Among 14 crystals that contain hafnium, the workflow seeks one with a minimum direct gap within 0.20 eV of 4.86 eV, calculating the minimum direct gap with PBEsol in GPAW for one candidate at a time. The mean nearest-neighbour distance of every candidate is known from earlier calculations and is listed below.

| candidate | mean nearest-neighbour distance (Å) |
|---|---|
| ZrHf2TiSe8 (I-42m) | 2.555 |
| HfNiPb (half-Heusler) | 2.651 |
| HfC (zinc blende) | 2.169 |
| SrHfAl2O6 (I-42m) | 1.981 |
| Hf2NiPtGe2 (R3m) | 2.533 |
| HfSn3S8 (R-3m) | 2.559 |
| HfSiC2 (R3m) | 1.968 |
| Hf4SeS7 (R3m) | 2.544 |
| HfSiO4 (P2_1) | 1.685 |
| Hf3TiO8 (P-4m2) | 2.031 |
| ZrHf3O8 (P-4m2) | 2.074 |
| ZrHfS4 (P-4m2) | 2.526 |
| Zr2HfGeO8 (Amm2) | 1.962 |
| ZrHfTi2O8 (C222) | 1.981 |

For crystals that contain hafnium, the minimum direct gap is mostly smaller where the mean nearest-neighbour distance is larger, according to earlier results. The next candidate is chosen on this basis.

The first candidate is ZrHfS4, with a minimum direct gap of 0.76 eV.

This is too low, so the next candidate has a smaller mean nearest-neighbour distance: HfSiO4, with 1.685 Å. It gives 4.90 eV.

This crystal is the one sought, and the search ends.